Which of 9 crystals of space group Pm that contain selenium had a lattice parameter b of 4.19 Å, within 0.02 Å? To find out, we calculated the lattice parameter b of one candidate at a time, using LDA in CP2K 2026.2. Before starting, we collected the known mean atomic mass of each candidate in a table.

| candidate | mean atomic mass (u) |
|---|---|
| Ga4TeSeS2 | 68.70 |
| TiMoTe2Se2 | 92.83 |
| CdSnTeSe | 109.42 |
| In4TeSeS2 | 91.25 |
| Al4TeSeS2 | 47.33 |
| Hg4Te2SeS | 146.07 |
| SbAs3Te3Se3 | 96.62 |
| Zn5HgSe6 | 83.44 |
| Zn4Te3Se | 90.41 |

Among crystals of space group Pm that contain selenium, a higher mean atomic mass had mostly gone together with a larger lattice parameter b in earlier results. This pattern helped us decide which candidate to try.

We started with Ga4TeSeS2. Its lattice parameter b was 3.79 Å.

The result was below the target. We therefore picked SbAs3Te3Se3, with a higher mean atomic mass of 96.62 u, and got 3.97 Å.

This was too low, so next we chose a crystal with a higher mean atomic mass: CdSnTeSe, whose mean atomic mass is 109.42 u. It gave 4.20 Å.

Its result fell within the tolerance of the target, and we ended the search after three runs.